Using MACE 0.3.16 with MACE-MPA-0, we looked for the pressure at which Ni3Sn2Bi2 (Cm) attains a lattice parameter c of 5.39 Å, accepting results within 0.01 Å. Runs are available at 0, 3, 6 and 9 GPa and at no other settings.

A first run at 0 GPa returns 5.50 Å.
The value so far is too high. Since pressure usually shortens the lattice parameters, the next run moved to 6 GPa, which gave 5.39 Å.
This is within the tolerance of the target value, so the search ends here after two runs.